At which strain along [001] under uniaxial stress does the minimum direct gap of AlIn2N3 (Imm2) reach 1.608 eV within 0.004 eV? Determined by calculations with HSE06@PBE in GPAW 26.7.0. Prior structure relaxation: PBEsol. The available settings are limited to -3.6, -2.4, -1.2 and 0 %.

Run 1 at 0 %: 1.576 eV. -2.4 % is tried next, as the first run, made at the outermost setting, came out too low and left settings on one side only. Result: 1.636 eV.

A straight line through the last two results points to about -1.3 %. The nearest setting, -1.2 %, gives 1.609 eV. The search is complete after three runs, as this result lies within tolerance.